The task is to find the pressure at which the volume per atom of MoP (WC type) reaches 14.004 Å³, within 0.030 Å³, using PBEsol calculations in GPAW. Only the settings 0, 2.5, 5 and 10 GPa were available for the runs.

At 0 GPa, the first run yields 14.161 Å³.

It is known that pressure lowers the volume per atom. With the current value too high, this points to 2.5 GPa, and the result there is 14.013 Å³.

With this value inside the tolerance, the search stops after two runs.